Which of the crystals that contain germanium has the required density

The task is to find a crystal with a density of 8.271 g/cm³, within 0.200 g/cm³, among 10 crystals that contain germanium. The density of each candidate is computed separately with PBEsol in VASP 6.6.1. The table lists the known mean atomic mass of every candidate.

| candidate | mean atomic mass (u) |
|---|---|
| CoNiSiGe (Pmn2_1) | 55 |
| GeSb2O6 (P-31m) | 46 |
| Si2GePb3N8 (Pm) | 62 |
| NdFeCoGe2 (I-4m2) | 81 |
| Na2GeO3 (Cmc2_1) | 28 |
| GeSn5 (Cm) | 111 |
| Ba2SrAl3Ge3H3 (R3) | 55 |
| Si2GeSnC2 (I-4m2) | 45 |
| Ge3SnTeSe2S (Pmm2) | 82 |
| TiGeSn2O8 (R3m) | 40 |

The choice is guided by a trend seen in earlier results for crystals that contain germanium: a higher mean atomic mass mostly comes with a higher density.

A first calculation, for GeSb2O6, yields a density of 5.805 g/cm³. This is too low, so a crystal with a higher mean atomic mass is tried next: NdFeCoGe2, whose mean atomic mass is 81 u. It gives 8.386 g/cm³. The search therefore ends with this crystal.